We searched for the share of Cd replaced by Mg that brings the density of CdO (rock salt) to 3.331 g/cm³ within 0.200 g/cm³, using CHGNet 0.3.0 in the chgnet package. No setting other than 0, 25, 50, 75 and 100 % can be run.

First result: 6.863 g/cm³, at 25 %. The value is too high. With only one point, the direction is unclear, so we try 75 %, which gives 4.717 g/cm³. Right direction, too short a step. Going on to 100 % gives 3.471 g/cm³. The target, 3.331 g/cm³, is met within tolerance, and the search ends.